We ask what biaxial strain in the (0001) plane brings the minimum direct gap of ScAl2GaO6 (R3) to 8.170 eV, allowing a deviation of 0.020 eV. The answer is sought through calculations with GLLB-SC in GPAW 26.7.0. It should be said that the structures were not relaxed in these calculations but had been relaxed beforehand with PBEsol. It should be kept in mind that the available settings are restricted to -2.25, -1.5, -0.75 and 0 %, and no calculation can be performed between or beyond them.

The first run, at -1.5 %, gives 8.075 eV. As the result is too low and one run is not enough to tell the direction, we try -0.75 % next, which gives 7.955 eV.

The last two runs, joined by a straight line, suggest that the target is reached at about -2.09 %. We therefore take -2.25 %, the nearest setting, and obtain 8.175 eV. With this value inside the tolerance, the search comes to an end.

The table below summarises the full sequence of runs just described, from the first to the last.

| strain (%) | minimum direct gap (eV) |
|---|---|
| -1.5 | 8.075 |
| -0.75 | 7.955 |
| -2.25 | 8.175 |